# On the biaxial strain in the (110) plane required for a prescribed band gap of TiSiC2 (P-4m2)

At which biaxial strain in the (110) plane does the band gap of TiSiC2 (P-4m2) attain 0.34 eV, within a tolerance of 0.01 eV? This question is addressed by LDA (VWN) calculations in FLEUR MaX-R8.1. The crystal structures were relaxed beforehand with PBEsol. The available runs are restricted to settings of -2.4, -1.6, -0.8 and 0 %.

The search starts at 0 % and returns 0.30 eV.

A result that is too low at the outermost setting leaves only one direction open. The subsequent run therefore used -0.8 %, for which the value was 0.34 eV.

This falls within the tolerance, and the search is accordingly concluded.